**TiSiO4 (I4_1md): adjusting biaxial strain in the (100) plane to reach a set effective electron mass**

The question was at which biaxial strain in the (100) plane the effective electron mass of TiSiO4 (I4_1md) reaches 1.93 mₑ, within 0.01 mₑ. We answered it with PBE calculations in Quantum ESPRESSO 7.5. Only the settings -1.5, -0.75, 0, +0.75 and +1.5 % were available for the runs.

Starting at 0 %, we obtained 1.98 mₑ. Because the value was too high and one run gave no direction, we made a second run at +0.75 %. It came out at 2.05 mₑ.

The last two runs, joined by a straight line, pointed to about −0.54 %. The next run was at −0.75 %, the nearest available setting, and gave 1.94 mₑ. This was within the tolerance, so the search ended after three runs.